The question for Ba2ZrTiO6 (Fm-3m) is at which pressure its density reaches 6.163 g/cm³, within 0.030 g/cm³. We answer it with rigid-ion Morse calculations in LAMMPS. Only the settings 0, 5, 10 and 20 GPa are available for runs.

The search begins at 5 GPa, with a result of 6.346 g/cm³.
Our current value was too high. Physics helps here: pressure raises the density. That fixes the side of the next setting, 0 GPa, and the run there gave 6.174 g/cm³.
The value is within the tolerance, and we stopped the search at this point, after two runs in total.